**Which of the crystals of space group P4/mmm that contain fluorine has the minimum direct gap we want**

Here is how I searched the 9 crystals of space group P4/mmm that contain fluorine for one with a minimum direct gap of 1.643 eV, to within 0.100 eV. Each minimum direct gap was calculated separately with PBEsol in GPAW. For each candidate, the volume per atom is known from earlier calculations. Here they are:

| candidate | volume per atom (Å³) |
|---|---|
| K2SnPbF6 | 20.82 |
| RbKCd2F6 | 16.95 |
| Rb2CdPbF6 | 19.54 |
| Cs2SnPbF6 | 21.50 |
| Rb2SnPbF6 | 21.07 |
| CsAgF2 | 20.75 |
| K2NaBiF6 | 18.71 |
| RbKMg2F6 | 13.07 |
| Na2BrF | 20.58 |

Earlier results for crystals of space group P4/mmm that contain fluorine show that those with a larger volume per atom mostly have a smaller minimum direct gap, and I used this to guide the choice. To begin with I took K2SnPbF6, which gave 1.914 eV. This was too high, which called for a larger volume per atom. I chose Rb2SnPbF6 at 21.07 Å³, and the result was 1.871 eV. Being too high, the result pointed to a crystal with a larger volume per atom. That was Cs2SnPbF6, at 21.50 Å³, with a result of 1.738 eV. This is therefore the crystal the search was meant to find, reached after three runs.